Among 10 crystals that contain sodium, which has an effective hole mass of 0.93 mₑ, within 0.06 mₑ? We calculate the effective hole mass for one candidate after another with PBEsol in GPAW. The minimum direct gap of each candidate is known from earlier calculations and is listed below.

| candidate | minimum direct gap (eV) |
|---|---|
| NaMgHBr2 (P2/m) | 3.828 |
| Na2InH4IO4 (P4/nmm) | 3.138 |
| Na2LiS3 (Amm2) | 1.518 |
| NaMgCuTe2 (P-4m2) | 1.011 |
| Na2SrGeS4 (I-42m) | 2.428 |
| KNaI2 (R-3m) | 3.709 |
| NaSc2AgO4 (C2/m) | 2.827 |
| Na3SiH7 (P4/mbm) | 2.198 |
| KNa2P (Heusler) | 0.989 |
| NaLiTe (Pnma) | 2.343 |

In earlier results for crystals that contain sodium, crystals with a larger minimum direct gap mostly have a larger effective hole mass. This rule, which applies to crystals that contain sodium, directs the search. Start with NaMgCuTe2. The result is 0.35 mₑ. The result is below target, so a larger minimum direct gap is called for. Na2LiS3 has 1.518 eV and comes out at 0.87 mₑ. The search therefore ends with this crystal.